## In2TeS (R-3m): mean nearest-neighbour distance as a function of pressure

For In2TeS (R-3m), the pressure was sought at which the mean nearest-neighbour distance equalled 2.8808 Å to within 0.0010 Å. The mean nearest-neighbour distance was calculated with PBEsol using VASP. Only the settings 0, 0.5, 1 and 1.5 GPa were accessible to the calculations.

Starting at 0 GPa, the calculation gave a value of 2.8896 Å. The current value was too high, and because pressure usually brings the atoms closer together, the search turned to the side this implied. At 1 GPa the result was 2.8729 Å.

The last two results, joined by a straight line, pointed to roughly 0.53 GPa. Since 0.5 GPa was the nearest available setting, the run was made there, giving 2.8811 Å. This value satisfied the tolerance set for the target, and the search finished after three runs in total.